Crystals of space group Pmn2_1: which one has the wanted effective electron mass

This search covers 9 crystals of space group Pmn2_1. The goal is an effective electron mass of 0.9 mₑ, within 0.1 mₑ. Each candidate is calculated in turn with PBEsol in SIESTA. Previously calculated values of the band gap are shown below. Each row is one candidate.

| candidate | band gap (eV) |
|---|---|
| Au3PS4 | 0.902 |
| Li3PS4 | 2.683 |
| Mg2GaAgS4 | 2.177 |
| GaInS2 | 1.226 |
| NaAsF4 | 3.779 |
| BaSrO4 | 2.592 |
| TaNbO5 | 1.847 |
| ZrTiO4 | 3.268 |
| HfWO5 | 0.803 |

Candidates are chosen with one trend in mind. In earlier results for crystals of space group Pmn2_1, those with a larger band gap mostly show a larger effective electron mass. Candidate one is HfWO5. Its calculated effective electron mass is 0.7 mₑ. This is too low. So a crystal with a larger band gap is next: GaInS2, with 1.226 eV. It gives 0.3 mₑ. GaInS2 did not follow the tendency. Its result is further from the target. The band gap is not the whole story, and the search goes on. To raise the result, ZrTiO4 is tried, with a larger band gap of 3.268 eV. It gives 0.9 mₑ. This crystal is the one that was searched for.